### Identifying a crystal with a chosen ionisation energy among films with (11-20) faces

We search 12 films with (11-20) faces for one with an ionisation energy of 6.46 eV to within 0.10 eV, computing each candidate in turn with r2SCAN in VASP. The structures used here were obtained from an earlier relaxation with LDA. Below, each candidate is given with its band gap from prior calculations.

<table>
<tr><th>candidate</th><th>crystal structure</th><th>film</th><th>band gap (eV)</th></tr>
<tr><td>Mg2SeS(11-20)</td><td>R3m</td><td>14.2 Å</td><td>3.6</td></tr>
<tr><td>AlGaSbAs(11-20)</td><td>P3m1</td><td>8.3 Å</td><td>1.3</td></tr>
<tr><td>NaLuS2(11-20)</td><td>R-3m</td><td>7.6 Å</td><td>3.0</td></tr>
<tr><td>Pb3TeSeS(11-20)</td><td>P3m1</td><td>8.6 Å</td><td>1.3</td></tr>
<tr><td>GaInN2(11-20)</td><td>–</td><td>8 Å, In at the surface</td><td>1.1</td></tr>
<tr><td>Hg2TeSe(11-20)</td><td>P3m1</td><td>4.4 Å</td><td>1.8</td></tr>
<tr><td>LiNbO3(11-20)</td><td>R3c</td><td>10.1 Å</td><td>3.5</td></tr>
<tr><td>MgZnSe2(11-20)</td><td>R3m</td><td>8.1 Å</td><td>3.0</td></tr>
<tr><td>ZnCdPF(11-20)</td><td>P-6m2</td><td>8.1 Å</td><td>1.5</td></tr>
<tr><td>Y2Ga5In3N10(11-20)</td><td>–</td><td>8 Å, Y at the surface</td><td>1.6</td></tr>
<tr><td>SrAgAs(11-20)</td><td>P6_3/mmc</td><td>4.4 Å</td><td>0.9</td></tr>
<tr><td>InSb(11-20)</td><td>wurtzite</td><td>11.4 Å</td><td>1.2</td></tr>
</table>

Prior data on films with (11-20) faces link a larger band gap with a higher ionisation energy in most cases. This relation directs the search.

Starting with Pb3TeSeS(11-20), we obtain an ionisation energy of 4.81 eV.

Since the value lies below the target, we choose NaLuS2(11-20), a crystal with a larger band gap (3.0 eV). It returns 5.32 eV.

Too low: the next candidate needs a larger band gap. Mg2SeS(11-20), at 3.6 eV, yields 6.51 eV.

The search ends with Mg2SeS(11-20), whose result of 6.51 eV matches 6.46 eV after three runs.